The task: find the biaxial strain in the (001) plane at which AlP (zinc blende) has a volume per atom of 20.69 Å³, to within 0.03 Å³. Each run is a PBE calculation in VASP. The choice is limited to -1.6, -0.8, 0, +0.8 and +1.6 %, the only settings at which runs can be made.

A first run at 0 % gives 20.86 Å³.

The value is too high. Since stretching a crystal usually gives it more volume, the next setting to try is −1.6 %, which gives 20.51 Å³.

A straight line through the last two runs reaches the target at about −0.78 %. The nearest available setting is −0.8 %, which gives 20.69 Å³.

The result is within the tolerance, so no more runs are needed. The search took three runs.